The search covers 8 films with (100) faces. Target: an ionisation energy of 5.0 eV, within 0.1 eV. Each run is one optB88-vdW calculation in CP2K for one candidate.

Earlier calculations give the mean nearest-neighbour distance of each candidate:

```
candidate,crystal structure,film,mean nearest-neighbour distance (Å)
SrS3(100),Aea2,6.7 Å,2.3289
HfSnO4(100),Cmmm,16.9 Å,2.0488
TiO2(100),I4_1/amd,7.6 Å,1.8657
Sc2GeTe2Se2(100),Imm2,8.5 Å,2.6872
NaBF4(100),Cmcm,3.4 Å,1.5641
RbAuI3(100),C2/m,11.7 Å,2.9039
ZrO2(100),P4_2/nmc,3.6 Å,2.0044
HfNF(100),Pmn2_1,5.0 Å,1.9858
```

In films with (100) faces, mean nearest-neighbour distance and ionisation energy mostly move in opposite directions: a larger mean nearest-neighbour distance goes with a lower ionisation energy. Earlier results show this, and we use it here.

We start with ZrO2(100). The result is 6.6 eV.

The result is above the target. Next: a crystal with a larger mean nearest-neighbour distance, namely SrS3(100) (2.3289 Å). Result: 4.9 eV.

So the search ends with this crystal, close enough to 5.0 eV.